Here the task is to find the share of Sn replaced by Ge that brings the density of Si5Sn3 (Cm) to 3.570 g/cm³, with a tolerance of 0.030 g/cm³. The runs are done with PET-OMAD-S in UPET 0.3.1. Runs are possible at 0, 33.3, 66.7, 83.3 and 100 %, and at no other settings.

At 83.3 % I obtain 3.676 g/cm³. The value is too high. With only one run I cannot yet tell in which direction to move, so I make a second run at 33.3 %, which gives 3.975 g/cm³. Since the last step took me further from the target, I go to 100 % on the other side. There I get 3.558 g/cm³. The result lies within the tolerance of the target, so I am done after three runs. An interpolation between the runs puts the exact value of 3.570 g/cm³ at about 98.3 %.